Finding the pressure that gives CsLuMn2O6 (P-6m2) the wanted maximum atomic spin moment

Using SIESTA 5.4.2 with PBE, I searched for the pressure at which the maximum atomic spin moment of CsLuMn2O6 (P-6m2) comes to 2.587 μB, within 0.010 μB. The runs are limited to the following settings: 0, 1.5, 3 and 6 GPa.

First run at 0 GPa: 2.672 μB. First run: an extreme setting, and the value is too high. There is nothing further out in that direction, so the search moves the other way. 1.5 GPa gives 2.648 μB. Drawing a straight line through the last two results puts the target near 5.3 GPa. I ran the nearest setting, 6 GPa, and got 2.561 μB. With the target bracketed by 1.5 GPa and 6 GPa, 3 GPa is the next setting to try, and it gives 2.622 μB. This search ends without a match. The target, 2.587 μB, falls between the results for the neighbouring settings 3 GPa and 6 GPa, and neither is close enough. 6 GPa comes nearest, with 2.561 μB. A linear estimate puts the target at roughly 4.7 GPa.